## Screening sheets that contain gallium for a chosen value of the minimum direct gap

Using r2SCAN+D3(BJ) in VASP 6.6.1, we calculate the minimum direct gap of 12 sheets that contain gallium one at a time until one comes to 1.50 eV, within 0.04 eV.

Earlier calculations give the following values of mean nearest-neighbour distance for the candidates.

| candidate | form | mean nearest-neighbour distance (Å) |
|---|---|---|
| Ga5InSe6 | single layer | 2.464 |
| Ga2InSe3 | single layer | 2.500 |
| Ga2SeS | 4 layers | 2.392 |
| GaIn3Se2S2 | single layer | 2.493 |
| GaIn3Te4 | 2 layers | 2.727 |
| GaIn3Se4 | 2 layers | 2.571 |
| GaSe | 4 layers | 2.445 |
| GaInTe2 | turned 180°, Te over In | 2.684 |
| GaIn5Te3Se3 | 2 layers | 2.637 |
| GaInSeS | parallel, Se over a hollow | 2.491 |
| Ga4SeS3 | 2 layers | 2.347 |
| GaIn5Se6 | 2 layers | 2.594 |

In earlier results for sheets that contain gallium, candidates with a larger mean nearest-neighbour distance have mostly had a smaller minimum direct gap, which points the search in a useful direction.

For the first candidate, Ga4SeS3, the calculation gives 2.39 eV. Too high. The next candidate, GaIn5Se6, has a larger mean nearest-neighbour distance (2.594 Å) and gives 1.52 eV. This is the crystal we were looking for, and the search ends here.